At what biaxial strain in the (0001) plane does the volume per atom of CdTe (wurtzite) reach 37.3 Å³, within 0.1 Å³? Calculations with PBE in CP2K 2026.2 are used to answer this. Calculations are available at the following settings only: 0, +1, +2 and +3 %.

The initial run is made at +3 % and gives 37.9 Å³.

It is known that stretching a crystal usually gives it more volume. With the current value too high, the appropriate next setting is therefore +2 %, giving 37.4 Å³. The result meets the target within the tolerance, and the search stops here, after two runs.